Screening crystals that contain tin for a target transverse speed of sound

Among 15 crystals that contain tin, one with a transverse speed of sound of 1.674 km/s to within 0.070 km/s is sought. Candidates are calculated one after another, using LDA in CP2K 2026.2.

For each candidate, the mean atomic mass is known in advance. The values are as follows.

```
candidate	structure	mean atomic mass (u)
LaSnPb2	P4/mmm	168.00
Si3Ge4Sn	P-43m	61.69
Si3Sn	P3m1	50.74
SnPbSeS	R3m	109.24
GeSnSe2	P4/mmm	87.32
Si3Sn	Cmcm	50.74
SnPb3S4	Pm-3m	108.57
SnC	rock salt	65.36
ZnSnSb2	I-42d	106.90
Sn3Se2S	Immm	91.02
GeSnTe2	P4/mmm	111.63
GeSnS2	P4/mmm	63.86
Si4GeSn3	P2	67.64
GeSnTeSe	R3m	99.48
RbSnAs	P6_3mc	93.03
```

Among crystals that contain tin, a higher mean atomic mass has in earlier results mostly gone with a lower transverse speed of sound, and the choice is made accordingly.

The first calculation, for ZnSnSb2, gives 2.135 km/s. As the result lies above the target, GeSnTe2 is chosen next for its higher mean atomic mass of 111.63 u. It yields 2.422 km/s. Against the rule of thumb, GeSnTe2 lies further from the target than the previous candidate. The mean atomic mass is therefore not the only factor, and the search goes on. As the result lies above the target, LaSnPb2 is chosen next for its higher mean atomic mass of 168.00 u. It yields 1.639 km/s. The value is within the tolerance of the target, so this is the crystal that was looked for, and three runs were needed.